## Screening crystals that contain gold for a target mean nearest-neighbour distance

The question was which of these 10 crystals that contain gold has a mean nearest-neighbour distance of 3.008 Å, give or take 0.010 Å. I ran the candidates one by one with PBEsol in the unnamed plane-wave code. Each candidate's mean atomic mass was already available:

```
candidate	mean atomic mass (u)
CuAg3Au2Sn2 (Pm)	127.31
NaAuSe (P6_3/mmc)	99.64
InCu2Au (P4/mmm)	109.72
In2AuSb3 (Cc)	131.98
Al4Au (Ccce)	60.98
AgAu2Sb2 (I4/mmm)	149.07
Au2BrCl (I4_1md)	127.32
Cu3Au (P6_3/mmc)	96.90
Ag3Au (I4/mmm)	130.15
LuAu (CsCl type)	185.97
```

Earlier results for crystals that contain gold show that those with a higher mean atomic mass mostly have a larger mean nearest-neighbour distance. I used that to pick the next candidate.

I started with InCu2Au, which gave 2.721 Å.

That falls short. A crystal with a higher mean atomic mass should help, so I ran AgAu2Sb2, whose mean atomic mass is 149.07 u. It gave 2.876 Å.

The last two results, on a straight line, call for a mean atomic mass near 182.58 u. Among the remaining crystals, LuAu is closest with 185.97 u. Its result was 3.012 Å.

This one fits, so I stopped here.